**Finding the strain along [001] under uniaxial stress at which Cd3HgSeS3 (Pm) has a given minimum direct gap**

We want the minimum direct gap of Cd3HgSeS3 (Pm) to be 0.537 eV, within 0.006 eV. The question is which strain along [001] under uniaxial stress gives this. Calculations with PBE+D3 in SIESTA answer it. Calculations are available only at -1.5, 0, +1.5 and +3 %.

First, a run at -1.5 %. This gives 0.619 eV.
The first run used a setting at one end of the range, and its value is too high. Only settings on one side remain. The next run uses 0 %. It gives 0.582 eV.
A straight line through the last two runs reaches the target at about +1.8 %. The nearest setting available is +1.5 %. It gives 0.540 eV.
The target of 0.537 eV is reached within the tolerance. The search ends after three runs.